### Mg3Zn5S8 (Pm): finding the right biaxial strain in the (100) plane for a target volume per atom

At which biaxial strain in the (100) plane does the volume per atom of Mg3Zn5S8 (Pm) come to 19.617 Å³, give or take 0.040 Å³? We answer this with LDA runs in VASP. The available settings are limited to -2, -1, 0, +1 and +2 %, and the answer must be sought among these.

First run at +2 %: 20.265 Å³. +1 % is the next setting to try, since the current value is too high and stretching a crystal usually gives it more volume. It comes out at 20.052 Å³.

Going by a linear estimate, about -1.0 %. The nearest setting is -1 %, giving 19.633 Å³. That is within the tolerance, so the search stops here after three runs.